Here is how I found the pressure at which LuNbO4 (P-4m2) has a volume per atom of 10.727 Å³, to within 0.050 Å³. All runs were done with PBE in VASP. I should add that I can only run the calculations at 0, 5, 10, 15 and 20 GPa and at nothing in between.

At 0 GPa, the first calculation came out at 11.303 Å³. The value so far was too high, and since pressure lowers the volume per atom, the next setting had to lie on the side that corrects this. I chose 5 GPa, which gave 10.985 Å³. From a linear estimate based on the last two runs, the target should lie near 9.1 GPa, so I went to the nearest available setting, 10 GPa, and got 10.718 Å³. This run, at 10 GPa, gave 10.718 Å³, which is close enough to 10.727 Å³, and so three runs were enough.